# Tuning the density of AlCuTe2 (I-42d) through the biaxial strain in the (001) plane

Calculations with HSE06 in VASP locate the biaxial strain in the (001) plane at which the density of AlCuTe2 (I-42d) comes to 5.060 g/cm³, accepting a deviation of 0.010 g/cm³. We compute this quantity only at -3, -1.5, 0, +1.5 and +3 %.

The first run, at 0 %, gives 5.186 g/cm³.

The value so far is too high. Since stretching a crystal usually lowers its density, the next run uses +3 %, which gives 5.057 g/cm³.

This result lies within the tolerance, and the search ends.